Goal: a band gap of 0.290 eV (within 0.005 eV) for Ge3SnTeSe3 (Pm), reached by changing the shear strain between [100] and [010]. Calculations were done with LDA in GPAW 26.7.0. Before these calculations, all structures had already been relaxed with rev-vdW-DF2. Only the settings 0, +1.8, +3.6 and +5.4 % were available for the runs.

We started at +3.6 %, which gave 0.249 eV.
The value was below the target. Since the direction was not yet known, we tried 0 % next and got 0.291 eV.
The value was within the tolerance, so we stopped after two runs.
An interpolation between the runs gave about +0.09 % as the setting for exactly 0.290 eV.